Dependence of the uniaxial stress of Fe3Co5 (Pmm2) on strain along [001] under uniaxial stress

The question addressed is at which strain along [001] under uniaxial stress the uniaxial stress of Fe3Co5 (Pmm2) comes to 3.2 GPa, within 0.3 GPa. It is answered with MACE-MPA-0 calculations in MACE. No settings other than -1.5, -0.75, +0.75 and +1.5 % can be used for runs.

The initial calculation is performed at -1.5 % and yields -3.0 GPa.

Because more stretching needs more tensile stress, and the value so far is too low, the search was moved to +0.75 %. A value of 1.6 GPa was found.

A straight-line estimate through the last two points gives about +1.53 %. The nearest available setting is +1.5 %, and it yields 3.3 GPa.

The target of 3.2 GPa is thereby met within the tolerance. No further runs are needed.